Determination of the strain along [010] under uniaxial stress that gives AlInS3 (Cm) a specified minimum direct gap

The question considered here is the strain along [010] under uniaxial stress at which AlInS3 (Cm) attains a minimum direct gap of 2.639 eV, with a tolerance of 0.006 eV. Calculations with G0W0@PBE, carried out in VASP, are used to answer it. The geometries were not optimized with the present method. They had been relaxed with PBE+D3(BJ) in advance. Calculations are available only at -3, -2, -1 and 0 %.

At 0 %, the starting point, the calculation gives 2.766 eV. A value that is too high at the very edge of the range leaves only one direction open. Accordingly, -2 % is tried next, with a result of 2.702 eV. The result approached the target without reaching it, so the search continues in the same direction. At -3 % the value is 2.643 eV. This lies within the tolerance, and no further runs are required.